### A target work function among films that contain germanium

Task: find, among 11 films that contain germanium, a crystal whose work function is 4.624 eV (tolerance 0.030 eV). Method: PBE, program: GPAW, one candidate per run. The table gives the mean nearest-neighbour distance of the candidates, taken from earlier calculations.

```
candidate        crystal structure    film  mean nearest-neighbour distance (Å)
CaBe2Ge2(100)               P4/nmm  10.1 Å                               2.4755
HfPtGe2(100)                Pmn2_1   5.8 Å                               2.6275
PtGe2(100)                    Pnnm  11.7 Å                               2.4824
Ge3C(11-20)                   P3m1   9.1 Å                               2.1161
NiPd2IrGe2(001)              P-4m2   6.4 Å                               2.5702
WSiGe(010)                    Fmm2  20.9 Å                               2.5975
Si2GeC(11-20)                  R3m   5.3 Å                               2.0108
NiSiGe(110)           half-Heusler   9.9 Å                               2.3813
TiSiGe(100)                   Fdd2   4.9 Å                               2.3777
NaCdAu2Ge2(100)               Imm2   6.4 Å                               2.6892
SrRh2Ge2(101)               I4/mmm   3.9 Å                               2.5577
```

Earlier results for films that contain germanium show that those with a larger mean nearest-neighbour distance mostly have a smaller work function. This guides the choice of the next candidate.

1. The search begins with Si2GeC(11-20), which gives 4.994 eV.
2. Since the value exceeds the target, we move to a larger mean nearest-neighbour distance and take TiSiGe(100), whose mean nearest-neighbour distance is 2.3777 Å. The result is 4.654 eV.

The tolerance is met, and the search ends with this crystal.